The search described here concerns the biaxial strain in its plane at which the band gap of AgF (single layer) attains 0.42 eV, allowing a deviation of 0.02 eV. It relies on calculations with LAK, run in VASP 6.6.1. The set of permitted settings comprises -2, -1, 0, +1 and +2 % and nothing beyond these.

The search begins at +2 %, where the result is 0.72 eV. The search began at the edge of the range of settings, where the computed value proved too high. All remaining candidates lie on a single side, and among them +1 % is examined next, with a result of 0.64 eV. The last two runs, joined by a straight line, indicate the target at roughly -1.8 %. The closest setting that can be used is -2 %, where the result is 0.38 eV.

The target lies between the results at -2 % and +1 %. The next run is therefore made at 0 %, between these two settings, and gives 0.56 eV. With the target bracketed by the runs at -2 % and 0 %, an intermediate setting of -1 % is tried, giving 0.47 eV. Between the neighbouring settings -2 % and -1 % the computed value passes through the target of 0.42 eV, but neither calculation comes within the tolerance. The best available result is that of -2 %, at 0.38 eV, while a linear estimate between the two places the target near -1.6 %.

The table that follows lists each run in the order in which it was made.

| strain (%) | band gap (eV) |
|---|---|
| 2 | 0.72 |
| 1 | 0.64 |
| -2 | 0.38 |
| 0 | 0.56 |
| -1 | 0.47 |